The task is to pick from 12 crystals that contain scandium the one whose density of states near the Fermi level comes within 0.1 states/eV per atom of 0.8 states/eV per atom. Calculations with LDA in CP2K are run for one candidate at a time. The crystal structures used here had been relaxed beforehand with another method, PBE.

The mean atomic mass is already known for every candidate and is listed in the table below.

| candidate | mean atomic mass (u) |
|---|---|
| Sc2Ni2Br3N3 (P-6m2) | 49 |
| Sc2CuSiN4 (P-6m2) | 30 |
| Sc2Pb (P6_3/mmc) | 99 |
| ScVGe4 (F222) | 64 |
| Sc5PN4 (I4/m) | 31 |
| Sc3V3Tl2C2 (P-4m2) | 72 |
| ScNi5 (P6/mmm) | 56 |
| ScCu3 (I4/mmm) | 59 |
| La2ScTiO6 (P4/mmm) | 47 |
| Sc2Al (P6_3/mmc) | 39 |
| ScH2 (fluorite) | 16 |
| Sc2MnSiN4 (P-6m2) | 29 |

For crystals that contain scandium, earlier results indicate that mean atomic mass and density of states near the Fermi level mostly rise together: those with a higher mean atomic mass tend to have a higher density of states near the Fermi level. We let this steer the search.

The search opens with Sc2MnSiN4, whose density of states near the Fermi level is 0.2 states/eV per atom. This is too low, so we turn to a crystal with a higher mean atomic mass: ScNi5, whose mean atomic mass is 56 u. It gives 1.0 states/eV per atom. If the last two results are joined by a straight line, the target falls at a mean atomic mass of about 49 u. The remaining candidate closest to this is Sc2Ni2Br3N3, with 49 u, and we find 0.8 states/eV per atom. With this result the search ends, since the crystal matches the target of 0.8 states/eV per atom.